At which strain along [0001] under uniaxial stress does GaN (wurtzite) reach a phonon-limited hole mobility at 300 K of 59.1 cm²/(V s), within 4.0 cm²/(V s)? We settle this with PBEsol calculations done in Quantum ESPRESSO 7.5. Mobilities combine HSE06 bands (VASP) with GGA electron–phonon couplings (Quantum ESPRESSO). Only the settings -3, -2, -1 and 0 % are available for runs.

Our first calculation was done at −1 %. It gives 76.1 cm²/(V s). This is too high. A single run says nothing about which way the value moves, so we tried −3 % as well and got 148.2 cm²/(V s). The direction was wrong. On the other side, at 0 %, the result is 59.8 cm²/(V s). That meets the target of 59.1 cm²/(V s) within the tolerance, which ends the search after three runs.